## Target change in volume per atom: candidates among tantalum-doped crystals that contain molybdenum

The aim is to find, among 11 tantalum-doped crystals that contain molybdenum, one with a change in volume per atom of -0.8 % to within 0.1 %. Each candidate is calculated in turn with r2SCAN in VASP.

Known values of the distance to the site's neighbours, from earlier calculations, are as follows:

| candidate | crystal structure | defect | mean distance to neighbours (Å) |
|---|---|---|---|
| MgMoO4 | P2/c | Ta-doped, cell of 24 atoms | 1.9233 |
| MgZnMo2O8 | P2 | Ta-doped, cell of 24 atoms | 1.9207 |
| W2MoSi6 | C222 | Ta-doped, cell of 36 atoms | 2.6325 |
| W2MoN3 | P-6m2 | Ta-doped, cell of 24 atoms | 2.1814 |
| W3MoO12 | Pmm2 | Ta-doped, cell of 32 atoms | 1.9345 |
| WMo2Si6 | C222 | Ta-doped, cell of 36 atoms | 2.6324 |
| ZrMo2 | cubic Laves | Ta-doped, cell of 24 atoms | 3.1591 |
| MoB2 | P6/mmm | Ta-doped, cell of 24 atoms | 2.4193 |
| Re3MoO12 | Pmmm | Ta-doped, cell of 32 atoms | 1.9587 |
| VMoN2 | P-6m2 | Ta-doped, cell of 36 atoms | 2.1361 |
| WMo7N8 | Pmm2 | Ta-doped, cell of 32 atoms | 2.2272 |

Candidates are chosen using a trend seen in earlier results for tantalum-doped crystals that contain molybdenum. Those with a larger distance to the site's neighbours mostly show a smaller change in volume per atom. Starting with Ta-doped WMo2Si6, we obtain 0.6 %. The result exceeds the target. We move to a larger distance to the site's neighbours and take Ta-doped ZrMo2 (3.1591 Å), which yields -0.8 %. That meets the target of -0.8 % within the tolerance. The search ends here, after two runs.